Here, 10 crystals that contain tantalum are candidates for a formation energy of −0.92 eV/atom, with a tolerance of 0.10 eV/atom. Their formation energies are calculated singly with r2SCAN, run in GPAW 26.7.0, until one fits. For each candidate, the mean atomic mass is available in advance, as shown here.

```
candidate    structure  mean atomic mass (u)
Ta3Nb5P8          P3m1                    78
KTaO3             Pnma                    54
TiTa3             Cmmm                   148
TaNb2CoRu8          Cm                   103
Zr2TiTa5Si4       Cmm2                   104
Ta5SiB2         I4/mcm                   119
TaNbAl2O8           P2                    38
TaSN              C2/m                    76
Ta3NbAsP3           Cm                   100
Ta4PtSnC4         P3m1                   109
```

Earlier results for crystals that contain tantalum show that those with a higher mean atomic mass mostly also have a higher formation energy, and this guides the choice among the candidates.

The first calculation, for Ta5SiB2, yields −0.73 eV/atom. Since the value is too high, the next candidate should have a lower mean atomic mass. Ta4PtSnC4, with 109 u, gives −0.01 eV/atom. Here the rule of thumb fails: Ta4PtSnC4 moves the result away from the target, showing that the mean atomic mass does not tell the whole story. The search carries on. With the value above the target, Ta3Nb5P8 is chosen for its lower mean atomic mass of 78 u. Its result is −1.08 eV/atom. The result falls short of the target, and the search turns to a higher mean atomic mass. The choice is Ta3NbAsP3, at 100 u, which yields −0.95 eV/atom. The result identifies this crystal as the one sought, which concludes the search.